**Finding the shear strain between [100] and [001] that gives AlInAsP (Pmm2) a chosen minimum direct gap**

Using PySCF with PBE0, runs at several values of the shear strain between [100] and [001] are made until the minimum direct gap of AlInAsP (Pmm2) is within 0.004 eV of 2.463 eV. All calculations start from structures that had already been relaxed with PBEsol. Runs are available only at the following settings: 0, +1.5, +3 and +4.5 %.

Starting at 0 %, the calculation gives 2.550 eV. Since the first value, taken at one end of the available settings, was too high, the remaining candidates all lie on a single side. Next comes +1.5 %, and it gives 2.540 eV. The last step went the right way but not far enough, so the next run goes further, to +4.5 %. It gives 2.461 eV. This result is close enough to the target of 2.463 eV, and the search stops after three runs. An interpolation between the runs puts the point of exactly 2.463 eV at about +4.42 %.